**How the share of Si replaced by Se is chosen to give SiO2 (rutile) a wanted distance to the site's neighbours**

For SiO2 (rutile), a distance to the site's neighbours of 1.964 Å is wanted, with a tolerance of 0.002 Å. The share of Si replaced by Se is changed from run to run, and the distance to the site's neighbours is calculated each time with PBEsol in the unnamed code. For this question, the settings at which runs can be carried out are 0, 6.25, 12.5 and 25 %, and no others.

To begin with, a calculation is made at 0 %. It gives 1.782 Å. The first run was made at an end of the range, and the value obtained was too low. Only the settings on one side therefore remain, so 12.5 % is tried next. It gives 1.964 Å. The target is therefore met within the tolerance, and the search ends here after two runs.